**Target mean nearest-neighbour distance in crystals that contain indium: a candidate search**

The search is for a crystal among 10 crystals that contain indium whose mean nearest-neighbour distance is 1.9822 Å within 0.0300 Å. Calculations with r2SCAN in VASP are done for one candidate at a time.

Values of mean atomic mass are known in advance for all candidates and are shown below.

```
candidate            structure  mean atomic mass (u)
Al2GaInTe3Se              Immm                 87.53
BaInH3        cubic perovskite                 51.03
MgZrInC                  P-6m2                 60.59
In5Ni2Ag2Bi               P3m1                111.62
InTlAg2S4                  I-4                 82.90
NbInCS                     R3m                 62.95
LiInC12                 P6/mmm                 18.99
In4SbAs2P                   Cm                 95.23
AlGa2In2P5                C222                 55.09
InMoO4                    Cmmm                 45.79
```

Previous results on crystals that contain indium were used as a guide. For these, a higher mean atomic mass has mostly been accompanied by a larger mean nearest-neighbour distance.

1. The first candidate is BaInH3, for which a mean nearest-neighbour distance of 2.3319 Å is obtained.
2. To bring the result down, LiInC12 was tried, having a lower mean atomic mass of 18.99 u. It gives 1.6459 Å.
3. Taking the last two results as a straight line, the target corresponds to a mean atomic mass of roughly 34.70 u. InMoO4 (45.79 u) is the nearest remaining candidate, and 1.9804 Å is obtained for it.

This crystal is thus the one that was sought, found after three runs.